Here the target is a volume per atom of 11.504 Å³ for MgZnF4 (Cmmm), within 0.030 Å³, and the quantity we vary is the biaxial strain in the (001) plane. Calculations are done with SevenNet-l3i5 in SevenNet 0.13.0. Keep in mind that calculations are available only at -2, -1, 0, +1 and +2 %, so the answer has to be one of these settings.

The calculation at +2 % comes out at 12.066 Å³.

So far the result is too high. Recall that stretching a crystal usually gives it more volume. Following that, we try 0 % next and obtain 11.768 Å³.

Fitting a straight line to the last two results suggests -1.8 %. Rounding to the nearest available setting, we run -2 % and get 11.486 Å³.

This is within the tolerance, so the search stops here.